This search goes through 12 films that contain tellurium looking for an ionisation energy of 5.269 eV, within 0.040 eV. We run PBEsol in CP2K on one candidate at a time. For the geometry, we relied on structures relaxed earlier with r2SCAN. Earlier calculations already give the band gap of each candidate, listed below.

| candidate | crystal structure | film | band gap (eV) |
|---|---|---|---|
| CdTe(10-10) | wurtzite | 11.9 Å | 1.204 |
| Bi2TeO2(101) | I4/mmm | 3.8 Å | 0.964 |
| Pb6Te5Se(10-10) | P-3m1 | 3.9 Å | 0.426 |
| CdPb4Te5(110) | I4/m | 14.2 Å | 0.663 |
| BaTeO3(001) | P2_1/m | 13.5 Å | 2.570 |
| MgZnTe2(11-20) | P3m1 | 6.6 Å | 2.286 |
| Zn3TeSeS(100) | Imm2 | 6.1 Å | 1.439 |
| Ge2Sb2Te5(010) | Cm | 6.0 Å | 0.782 |
| SnPbTeSe(11-20) | R3m | 4.4 Å | 1.075 |
| MgCdTe2(11-20) | R3m | 6.9 Å | 1.927 |
| HfTe2(001) | Fd-3m | 5.6 Å | 0.462 |
| BaMo3Te3(0001) | P6_3/m | 4.6 Å | 0.850 |

We lean on earlier results for films that contain tellurium, in which a larger band gap mostly goes together with a higher ionisation energy. First up is HfTe2(001), with an ionisation energy of 5.096 eV. The value is too low, so we went for Ge2Sb2Te5(010), which has a larger band gap of 0.782 eV. It gives 4.665 eV. The result for Ge2Sb2Te5(010) moved away from the target, against the rule of thumb, so the band gap is not all that matters. We carry on with the search. Since we fell short, the next candidate is MgCdTe2(11-20), whose band gap is larger at 1.927 eV. It comes out at 5.490 eV. The straight line through the last two results reaches the target at a band gap of about 1.620 eV, so Zn3TeSeS(100), with 1.439 eV, is next. It comes out at 5.230 eV. So this is the crystal we were looking for, and the search ends after four runs.